## Screening of crystals of three elements for a chosen longitudinal speed of sound

Which of 12 crystals of three elements has a longitudinal speed of sound of 3.8 km/s, within 0.1 km/s? We calculate longitudinal speed of sound for one candidate at a time, at the MACE-MPA-0 level with MACE.

Known values of mean atomic mass for all candidates are given in the following table.

| candidate | mean atomic mass (u) |
|---|---|
| RuBiO3 (R3m) | 71.61 |
| Pd5Pt3Si4 (P3m1) | 102.47 |
| CaIn2C2 (P2/m) | 58.75 |
| TmInAg2 (Heusler) | 124.87 |
| Si3Se2O4 (C2) | 34.02 |
| MnGa2O4 (spinel) | 36.91 |
| BaPdO2 (P4/mmm) | 68.94 |
| WSiGe (I4mm) | 94.85 |
| Ni4Bi3Sb (P-6m2) | 122.93 |
| TaAsP (C2/m) | 95.62 |
| La3InC (Pm-3m) | 108.71 |
| ScGaO3 (R32) | 32.54 |

For crystals of three elements, earlier results show that a higher mean atomic mass mostly goes with a lower longitudinal speed of sound. This trend guides the choice of the next candidate. The calculation for Pd5Pt3Si4 comes first and returns 4.5 km/s. Since the value is too high, Ni4Bi3Sb is tried next, having a higher mean atomic mass of 122.93 u. It yields 3.8 km/s. The result matches the target of 3.8 km/s, so this crystal is the one sought.